Screening crystals of three elements by shear modulus

Which of 12 crystals of three elements has a shear modulus of 20.8 GPa, within 3.0 GPa? The shear modulus is calculated with PBEsol in VASP for one candidate at a time.

Listed below is the mean nearest-neighbour distance of each candidate, taken from earlier calculations.

| candidate | structure | mean nearest-neighbour distance (Å) |
|---|---|---|
| SnPb2Se3 | I4/mmm | 3.00 |
| CuAg2Sn | I-4m2 | 2.86 |
| Cd2TeSe | R3m | 2.68 |
| Li2InRh | F-43m | 2.70 |
| Cs2BrCl | R-3m | 3.50 |
| BaCd2As2 | P-3m1 | 2.84 |
| Zr4CN | Cmmm | 2.27 |
| LaHfN2 | R-3m | 2.33 |
| BaZn2P2 | I4/mmm | 2.64 |
| NiPtSi2 | Pmn2_1 | 2.34 |
| InCuTe2 | I-42d | 2.62 |
| LiAlC | P6_3/mmc | 2.18 |

Among crystals of three elements, a larger mean nearest-neighbour distance has mostly gone with a lower shear modulus in earlier results, and this guides the search.

1. The first candidate is Cd2TeSe, and its shear modulus comes out as 14.5 GPa.
2. Too low a result calls for a smaller mean nearest-neighbour distance, and InCuTe2, with 2.62 Å, gives 20.8 GPa.

Since this is within the tolerance of the target value, this crystal is the one that was looked for, found after two runs.